The minimum optical phonon frequency of GaAl3N4 (Pm-3m) should come to 230.95 cm⁻¹, within 1.00 cm⁻¹. Runs with PBEsol in Quantum ESPRESSO search for the pressure that gives it. We can run at 0, 4, 8 and 16 GPa only.

First run at 0 GPa: 224.64 cm⁻¹. The opening run took the outermost setting and fell short of the target. This leaves a single direction open. Moving to 8 GPa gives 233.59 cm⁻¹. A straight line through the last two runs reaches the target at about 5.6 GPa. The nearest available setting, 4 GPa, gives 228.57 cm⁻¹. The search ends without a match. Of 4 GPa and 8 GPa, whose results enclose the target 230.95 cm⁻¹, 4 GPa is closer with 228.57 cm⁻¹, but still outside tolerance. A linear estimate places the target at about 5.9 GPa.